This search covers 10 films with (110) faces, and the aim is an ionisation energy of 6.761 eV within 0.200 eV. Candidates are calculated one by one with HSE06@PBE in GPAW. Before these calculations, all structures were relaxed with PBE. Listed below is the band gap of every candidate, as obtained in earlier calculations.

| candidate | crystal structure | film | band gap (eV) |
|---|---|---|---|
| Na2Se(110) | antifluorite | 14.5 Å | 2.778 |
| CdF2(110) | fluorite | 9.7 Å | 4.775 |
| In2Ge2O7(110) | C2/m | 16.0 Å | 3.179 |
| MgSnAs2(110) | I-42d | 6.5 Å | 1.044 |
| HfSiO4(110) | F-43m | 11.7 Å | 2.571 |
| SrCa2F6(110) | Immm | 6.5 Å | 8.407 |
| BP(110) | – | 10 Å, P at the surface | 1.258 |
| B3AsP2(110) | – | 10 Å, As at the surface | 1.287 |
| SnPbO2(110) | Imma | 7.9 Å | 2.079 |
| SnS2(110) | Fd-3m | 7.9 Å | 1.827 |

The choice draws on earlier results for films with (110) faces: those with a larger band gap mostly show a higher ionisation energy.

Starting with CdF2(110), the calculation gives 9.065 eV. With the result too high, SnS2(110) is chosen for its smaller band gap of 1.827 eV. It yields 6.650 eV. That value lies close enough to 6.761 eV, and this crystal ends the search after two runs.